# Search over biaxial strain in the (110) plane for the density of SiGe (zinc blende)

The question is which biaxial strain in the (110) plane brings the density of SiGe (zinc blende) to 3.90 g/cm³, within 0.01 g/cm³. It is answered with PBE in CP2K 2026.2. Values are available at -1.6, -0.8, 0, +0.8 and +1.6 %. Other settings have no entries.

At 0 %, the first run gives 3.80 g/cm³. So far the result is too low. We know that stretching a crystal usually lowers its density. This points to -0.8 %, which gives 3.85 g/cm³. A linear estimate places the target at about -1.60 %. So the next run is at -1.6 %, which gives 3.90 g/cm³. The result is within the tolerance, so no further run is needed.